The effective electron mass of crystals that contain scandium and the search for a given value

Which of 8 crystals that contain scandium has an effective electron mass of 1.3 mₑ, within 0.1 mₑ? To find out, I calculated the effective electron mass of the candidates one at a time with MS2 in VASP. The structures were not relaxed in these calculations but had been relaxed with PBE before.

For each candidate, the minimum direct gap has been calculated previously and is given in the following table.

```
candidate           minimum direct gap (eV)
La2ScAlO6 (P4/mmm)                    3.128
NaScTeS (R3m)                         1.577
La2YScO6 (Pm)                         3.731
ScAlO3 (I4/mcm)                       3.147
ScInN2 (P3m1)                         0.841
ScAlIn2N4 (P4mm)                      0.938
Sc2AlBiO6 (R3)                        2.661
ScGaInN3 (P3m1)                       0.879
```

The search was guided by a trend seen in earlier results for crystals that contain scandium, namely that a larger minimum direct gap mostly comes with a larger effective electron mass.

Starting with ScInN2, I obtained an effective electron mass of 0.2 mₑ. Since this falls short of the target, I turned to a crystal with a larger minimum direct gap, namely ScAlO3 (3.147 eV), and obtained 1.2 mₑ. The search can stop here, as this crystal matches the target value, 1.3 mₑ.